## Tuning the mean nearest-neighbour distance of CdS (zinc blende) through the strain along [111] under uniaxial stress

This section searches for the strain along [111] under uniaxial stress at which CdS (zinc blende) has a mean nearest-neighbour distance of 2.5295 Å, within 0.0006 Å. The runs use PBEsol in VASP 6.6.1. At present, the runs are limited to -1.5, -0.75, 0, +0.75 and +1.5 %.

A first calculation at 0 % yields 2.5257 Å. It is known that stretching a crystal usually moves its atoms apart. With the current value too low, the next setting is +1.5 %, and it gives 2.5294 Å. That result is close enough to 2.5295 Å, and the search stops after two runs.